### Target volume per atom of NaLiMn3O6 (C2) and the corresponding strain along [100] under uniaxial stress

Calculations with PBEsol in VASP were used to find the strain along [100] under uniaxial stress at which NaLiMn3O6 (C2) attains a volume per atom of 10.53 Å³, within 0.01 Å³. Only the values 0, +1, +2 and +3 % can be sampled in the calculations.

At 0 %, the first calculation yielded 10.46 Å³. The result up to this point was too low. This, together with the fact that stretching a crystal usually gives it more volume, led to +1 % being calculated next, and 10.52 Å³ was obtained. This lies within the tolerance, and the search was ended after two runs.